The task is to find, among 9 crystals of two elements, a crystal whose density of states near the Fermi level is 0.152 states/eV per atom within 0.020 states/eV per atom. The calculations use WC+SOC in FLEUR MaX-R8.1. They are done one candidate at a time. Structure relaxation was done separately, with PBEsol.

The mean atomic mass is available for all candidates:

| candidate | structure | mean atomic mass (u) |
|---|---|---|
| InAg | WC type | 111 |
| LuHg | CsCl type | 188 |
| WGe | WC type | 128 |
| LaPt5 | P6/mmm | 186 |
| In2Au | antifluorite | 142 |
| WSi | WC type | 106 |
| HfTa2 | cubic Laves | 180 |
| WC | WC type | 98 |
| PdTe2 | CdI2 type | 121 |

Earlier results for crystals of two elements show a trend. Those with a higher mean atomic mass mostly have a higher density of states near the Fermi level. We use this to guide the choice.

Starting with WGe, we obtain 0.287 states/eV per atom. We are above the target. We pick a crystal with a lower mean atomic mass. That is PdTe2, with 121 u, and it gives 0.496 states/eV per atom. PdTe2 did not behave as the rule of thumb predicts. Its result is further from the target. The mean atomic mass is only part of the picture. We are above the target. We pick a crystal with a lower mean atomic mass. That is WC, with 98 u, and it gives 0.153 states/eV per atom. The target was 0.152 states/eV per atom. This crystal meets it, so the search stops here.